A screen of crystals of space group C2/c for a chosen band gap

Among 11 crystals of space group C2/c, we searched for one with a band gap of 0.80 eV, within 0.20 eV, calculating the band gap with r2SCAN in VASP 6.6.1 for one candidate at a time. The geometries were taken from an earlier relaxation with PBEsol. Each candidate is listed below together with its known mean atomic mass.

| candidate | mean atomic mass (u) |
|---|---|
| Na3Bi2 | 97.4 |
| CaC2 | 21.4 |
| AlCuW2O8 | 48.9 |
| FeAs4 | 71.1 |
| SiGe | 50.4 |
| Ti2CrN3 | 31.6 |
| LaB3O6 | 26.7 |
| Zr3HfO8 | 48.3 |
| ZnGeO3 | 37.2 |
| InCuO | 64.8 |
| FeHO2 | 22.2 |

Among crystals of space group C2/c, a higher mean atomic mass had mostly gone with a smaller band gap in earlier results, and this was used to select the next candidate. The calculation for ZnGeO3, the first candidate, yielded 2.45 eV. Since the value exceeded the target, the next candidate was chosen with a higher mean atomic mass. The calculation for SiGe (50.4 u) yielded 0.73 eV. This crystal was accordingly the one sought, and no further candidates were examined after two runs.